Using LDA in GPAW 26.7.0, we calculate the effective hole mass of 11 crystals of space group Imm2 one at a time until one comes to 0.35 mₑ, within 0.01 mₑ. All structures used here had first been relaxed with r2SCAN. Before starting, we gather the minimum direct gaps of the candidates from earlier calculations, as shown in the table below.

```
candidate   minimum direct gap (eV)
MgCd2SeS2                     1.290
Al2InSb3                      0.587
MgZn2Hg2S5                    0.868
Al3AsP2                       1.475
Ga3AsP2                       1.181
Zn3Te2Se                      0.831
ZnCd2SeS2                     0.821
Zn2BeSe2S                     1.874
Zn2CdHg2S5                    0.417
BeCd2SeS2                     1.323
Ga5As3P2                      0.809
```

To choose the next candidate, we rely on a trend seen in earlier results for crystals of space group Imm2: a larger minimum direct gap mostly comes with a larger effective hole mass.

The first candidate is ZnCd2SeS2, and its effective hole mass comes out as 0.22 mₑ. Since this falls short, the next candidate should have a larger minimum direct gap. We take Al3AsP2, with 1.475 eV, and get 0.34 mₑ. The value agrees with the target within the tolerance, and the search is complete after two runs.